Which of 11 crystals that contain gallium has a band gap of 2.663 eV, within 0.090 eV? We calculate the band gap for one candidate at a time with TASK in VASP 6.6.1. The structures were relaxed beforehand with r2SCAN.

The candidates and their known mean atomic mass are as follows.

```json
[
  {"candidate": "Ga2InAs2P (P3m1)", "mean atomic mass (u)": 72.51},
  {"candidate": "LiGaTe2 (P3m1)", "mean atomic mass (u)": 82.97},
  {"candidate": "AlGaSbAs (P3m1)", "mean atomic mass (u)": 73.35},
  {"candidate": "GaBSbAs (Pmm2)", "mean atomic mass (u)": 69.30},
  {"candidate": "YV2GaO8 (I-4)", "mean atomic mass (u)": 32.38},
  {"candidate": "GaIn5BiP5 (Pmm2)", "mean atomic mass (u)": 83.97},
  {"candidate": "GaSb (rock salt)", "mean atomic mass (u)": 95.74},
  {"candidate": "Al3GaAsP3 (Pmm2)", "mean atomic mass (u)": 39.81},
  {"candidate": "GaIn2Bi3 (I-4m2)", "mean atomic mass (u)": 154.38},
  {"candidate": "Ga5SbAs3P (R3m)", "mean atomic mass (u)": 72.61},
  {"candidate": "ScGaN2 (C2/m)", "mean atomic mass (u)": 35.67}
]
```

For crystals that contain gallium, earlier results show that a higher mean atomic mass mostly goes with a smaller band gap. This guides the choice.

We start with GaIn5BiP5, which gives 0.192 eV. Since the value is too low, the next candidate has a lower mean atomic mass. That is YV2GaO8, with 32.38 u. Its result is 2.678 eV. That matches the target of 2.663 eV. The search ends here.